At which biaxial strain in the (100) plane does the minimum direct gap of Zn2GaCuTe4 (I-42m) come to 1.380 eV, within 0.007 eV? Runs with GLLB-SC in GPAW were made to find out. These calculations used structures relaxed previously with HSE06. Runs were possible only at the following settings: -1.6, -0.8, 0, +0.8 and +1.6 %.

At 0 %, the first run gave 1.339 eV. The value was too low. With only one run, the direction was unknown, so a second run followed at +0.8 %, giving 1.282 eV. A straight line through the last two runs reached the target at about -0.58 %. The nearest setting available, -0.8 %, gave 1.359 eV. A linear estimate from the last two runs put the target at about -1.24 %. The run was made at -1.6 %, the nearest available, and gave 1.376 eV. This was within the tolerance, and the search ended after four runs.

Each run described above appears below, in the order in which it was made.

```
strain (%),minimum direct gap (eV)
0,1.339
0.8,1.282
-0.8,1.359
-1.6,1.376
```